Which of 16 crystals that contain magnesium has a minimum direct gap of 0.496 eV, within 0.100 eV? We calculate the minimum direct gap with LDA in FLEUR, one candidate at a time. The crystal structures were relaxed beforehand with a different method, PBEsol. Here is the mean atomic mass of each candidate. These values are already known.

```
candidate	mean atomic mass (u)
MgCd2Se3 (I-4m2)	81.0
MgZnO2 (P3m1)	30.4
Mg2C (antifluorite)	20.2
MgTe (zinc blende)	76.0
Mg3Te2Se (P-6m2)	67.8
Mg2AsI (P3m1)	62.6
BaMg2Sb2 (P-3m1)	85.9
Mg3P2 (P-3m1)	27.0
MgTe3 (P-42_1m)	101.8
Mg5ZnSe6 (Cmmm)	55.1
MgZnO2 (I4_1/amd)	30.4
MgZn3O4 (P3m1)	35.6
MgZn3O4 (Amm2)	35.6
Mg3Zn2O5 (R-3m)	28.4
Mg3TeSe2 (I-4m2)	59.7
Mg2TiO4 (spinel)	22.9
```

Earlier results for crystals that contain magnesium show that those with a higher mean atomic mass mostly have a smaller minimum direct gap. We use this to guide the choice.

We begin with MgZnO2 (I4_1/amd) and get 3.145 eV. This is too high, so we go to a crystal with a higher mean atomic mass. That is MgTe3, with 101.8 u. Its result is 0.544 eV. The search is over after two runs: this crystal is the one we were looking for.